Here we search for one setting. What biaxial strain in the (0001) plane brings the volume per atom of Co2Rh (P-3m1) to 11.799 Å³? We accept any result within 0.020 Å³. The runs use the unnamed code with PBEsol. Keep in mind that we cannot pick any setting we like. Runs exist for -1, 0, +1 and +2 % and nothing else.

We begin with a run at 0 %. It returns 11.643 Å³. Physics tells us that stretching a crystal usually gives it more volume. The value is too low, so we step to +2 %. The result is 11.954 Å³.

Draw a straight line through the last two runs. It reaches the target at about +1.0 %. The nearest available setting is +1 %. It gives 11.800 Å³. That meets the tolerance. No further runs are needed.

For reference, the next table repeats each run from the text above, in the sequence in which the runs were carried out.

| strain (%) | volume per atom (Å³) |
|---|---|
| 0 | 11.643 |
| 2 | 11.954 |
| 1 | 11.800 |